A series of vdW-DF-C09 calculations in SIESTA 5.4.2 was undertaken to establish the biaxial strain in its plane at which the minimum direct gap of InSe (single layer) lies within 0.1 eV of 1.1 eV. Only the settings 0, +1.2, +2.4 and +4.8 % are open to calculation in the present work.

The initial run was made at 0 % and produced 1.8 eV. The first run used the setting at one end of the range, and its value came out too high. That leaves only the settings on one side, so +2.4 % is tried next. It gives 1.4 eV. A linear estimate from the last two results places the target at about +4.2 %. The run was made at +4.8 %, the closest setting available, and yielded 1.0 eV. The search is therefore complete, having required three runs in total.

The runs described above are listed below in the order in which they were carried out.

| strain (%) | minimum direct gap (eV) |
|---|---|
| 0 | 1.8 |
| 2.4 | 1.4 |
| 4.8 | 1.0 |